Using PBE in Quantum ESPRESSO, we calculate the strain normal to the plane of Nb2AlC (P6_3/mmc) at several values of the biaxial strain in the (0001) plane until it reaches -0.544 %, within 0.100 %. Here the available settings are -1.5, -0.75, +0.75 and +1.5 %, and results exist for no others.

At -1.5 %, the first run gives a value of 1.200 %.
We know that a crystal that is stretched in a plane usually gets thinner across it. With the value so far too high, this tells us to continue with +0.75 %, and that run yields -0.590 %.
The result agrees with -0.544 % to within the tolerance, and no further runs are needed.
An interpolation between the runs puts exactly -0.544 % at roughly +0.692 %.